We look for the biaxial strain in its plane at which Ga3Se2S (single layer) has an ionisation energy of 5.826 eV, within 0.008 eV. The runs use PBE in VASP. The set of settings for which results can be obtained is limited to -1.5, 0, +1.5 and +3 %.

First run: +1.5 %, result 5.873 eV. Too high, direction unknown. Second run at +3 %: 5.824 eV. The result lies within the tolerance, and the search stops here, after two runs.